The question was which of 12 crystals of space group C2 has a minimum direct gap of 5.834 eV, to within 0.200 eV. I calculated the minimum direct gap for one candidate at a time with HSE06 in VASP 6.6.1. Bear in mind that the structures were relaxed with a different method, r2SCAN, before these runs.

The table below lists each candidate together with its mean atomic mass, known beforehand.

| candidate | mean atomic mass (u) |
|---|---|
| Sc2In2P3F3 | 46.95 |
| Ga2In3Sb5 | 109.27 |
| Cd4Hg2Te4SeS | 122.69 |
| Sc2In2N3F3 | 41.86 |
| Zn2Sn2As3P | 77.99 |
| Cs2BiSbO4 | 82.57 |
| HfWO5 | 63.19 |
| TiSi2O6 | 22.23 |
| Cd4P6ICl | 66.49 |
| YSc6GaN8 | 33.78 |
| Zn2Si2As3P | 55.33 |
| SiGe3O8 | 31.16 |

Past results for crystals of space group C2 show the mean atomic mass and minimum direct gap moving in opposite directions for the most part, with a higher mean atomic mass generally meaning a smaller minimum direct gap. That shaped the order of the search.

Cd4Hg2Te4SeS was calculated first and gave a minimum direct gap of 0.839 eV. Since the result is below the target, I picked Sc2In2P3F3, whose mean atomic mass is lower, at 46.95 u. It came out at 1.320 eV. The value falls short, which calls for a lower mean atomic mass. TiSi2O6, with 22.23 u, gave 6.099 eV. A linear estimate based on the last two runs points to a mean atomic mass of about 23.60 u, so I took SiGe3O8, whose mean atomic mass of 31.16 u is the nearest remaining. It gave 5.796 eV. So this is the crystal in question, and the search ended after four runs.